Target: a density of 3.6 g/cm³, within 0.2 g/cm³, among 13 crystals that contain oxygen. Candidates are calculated sequentially with PBEsol+U in SIESTA.

For all candidates, the mean atomic mass is available in advance:

\begin{tabular}{lr}
\hline
candidate & mean atomic mass (u) \\
\hline
MgTaVO6 (Cm) & 39.1 \\
AuReO4 (I4\_1/a) & 74.5 \\
Na3CuO2 (R-3c) & 27.4 \\
MnO (R-3m) & 35.5 \\
Ba2TiSnO6 (P4mm) & 53.7 \\
HfSiO4 (P2\_1/c) & 45.1 \\
Na3AgO2 (R-3c) & 34.8 \\
CrPbO4 (Pnma) & 53.9 \\
TaSbO5 (I4mm) & 54.7 \\
Ta2O5 (C2/c) & 63.1 \\
BaCaZrTiO6 (F-43m) & 41.2 \\
CaTiO3 (R-3) & 27.2 \\
Cu2PbO2 (I4\_1/amd) & 73.3 \\
\hline
\end{tabular}

Among crystals that contain oxygen, a higher mean atomic mass has mostly gone with a higher density in earlier results. The search uses this to decide which candidate to try.

We begin with MgTaVO6, which gives 5.6 g/cm³.

The result lies above the target. We therefore move to a lower mean atomic mass and try CaTiO3 (27.2 u), which gives 3.7 g/cm³.

That matches the target within the tolerance, and the search stops.